At which biaxial strain in the (10-10) plane does the density of states near the Fermi level of LaRu3Si2 (P6/mmm) reach 0.90 states/eV per atom, within 0.01 states/eV per atom? Calculations with PBE in PySCF 2.15.1 are used to find it. The crystal structures had been relaxed beforehand with PBEsol. No settings other than -1, 0, +1 and +2 % can be run.

Run 1, at +2 %: 1.01 states/eV per atom. Too high at the extreme setting, so the next run moves inward. At 0 % the result is 0.95 states/eV per atom. A straight line through the last two runs reaches the target at about -1.7 %. The nearest available setting is -1 %, which gives 0.91 states/eV per atom. This is within the tolerance, and the search ends after three runs.